Crystals that contain oxygen: selection by minimum direct gap

Among 12 crystals that contain oxygen, a crystal is sought whose minimum direct gap equals 2.302 eV, within 0.200 eV. Each candidate is calculated in turn with PBE+D3(BJ) in VASP 6.6.1. The calculations start from structures previously relaxed with PBE.

The table below gives the mean atomic mass of each candidate, which is available in advance.

```json
[
  {"candidate": "RbPH2O4", "structure": "P2_1/c", "mean atomic mass (u)": 22.81},
  {"candidate": "GeSnO4", "structure": "P-42_1m", "mean atomic mass (u)": 42.56},
  {"candidate": "Cs2O", "structure": "R-3m", "mean atomic mass (u)": 93.94},
  {"candidate": "MgGaInO4", "structure": "R3m", "mean atomic mass (u)": 38.98},
  {"candidate": "SiO2", "structure": "Cc", "mean atomic mass (u)": 20.03},
  {"candidate": "SnO2", "structure": "rutile", "mean atomic mass (u)": 50.24},
  {"candidate": "SnSiO4", "structure": "I4_1/amd", "mean atomic mass (u)": 35.13},
  {"candidate": "SnO2", "structure": "C222_1", "mean atomic mass (u)": 50.24},
  {"candidate": "LiInO2", "structure": "I4_1/amd", "mean atomic mass (u)": 38.44},
  {"candidate": "SiO2", "structure": "P6_322", "mean atomic mass (u)": 20.03},
  {"candidate": "AlBiO3", "structure": "R3c", "mean atomic mass (u)": 56.79},
  {"candidate": "InGaZnO4", "structure": "R3m", "mean atomic mass (u)": 44.85}
]
```

For crystals that contain oxygen, earlier results indicate that the minimum direct gap is mostly smaller where the mean atomic mass is higher. This trend guides the choice.

Calculation begins with InGaZnO4, which gives 1.096 eV.

Too low a result leads to LiInO2, a candidate with a lower mean atomic mass (38.44 u). The calculation gives 2.397 eV.

This crystal is therefore the one sought, and the search ends.